Calculations with PET-OMat-S in UPET are used to search 11 crystals of space group P3m1. The target is a maximum zone-centre phonon frequency without LO shift of 290.7 cm⁻¹, with a tolerance of 20.0 cm⁻¹. One candidate is calculated at a time.

For every candidate, the mean atomic mass is already known. The table lists it.

| candidate | mean atomic mass (u) |
|---|---|
| ZrSi3Ge4 | 58.25 |
| GaAlSb2 | 85.06 |
| NiAuPdSn | 120.20 |
| AlIn2BAs4 | 70.89 |
| CdGeBiN | 102.01 |
| CaGeP2 | 43.66 |
| CdSnTeSe | 109.42 |
| TiCrSiC3 | 27.33 |
| KNaNbSe2 | 62.59 |
| Mg4SiSn3N8 | 37.09 |
| Mg3Zn2CdS6 | 42.37 |

The choice is guided by a trend. For crystals of space group P3m1, those with a higher mean atomic mass mostly show a lower maximum zone-centre phonon frequency without LO shift.

First, TiCrSiC3 is calculated. Its maximum zone-centre phonon frequency without LO shift is 752.5 cm⁻¹. This is too high. The next candidate should have a higher mean atomic mass. We take GaAlSb2, with a mean atomic mass of 85.06 u. It gives 302.6 cm⁻¹. This crystal meets the requirement, and the search ends.